The aim was to find the volume per atom at which the pressure of Os (diamond) reached −7.0 GPa, within 3.0 GPa. This was determined by calculations with LDA in VASP. No settings other than 12.286, 18.489, 19.668, 19.669, 21.308 and 22.127 Å³ could be used for the runs.

A first calculation was carried out at 18.489 Å³ and gave 27.3 GPa. The current value was too high, and because a smaller volume means a higher pressure, the search turned to the side this implied. At 19.668 Å³ the result was 10.9 GPa. A linear estimate put the target at approximately 20.955 Å³. The closest setting that could be used was 21.308 Å³, where the result was −8.3 GPa. This value satisfied the tolerance set for the target, and the search finished after three runs in total.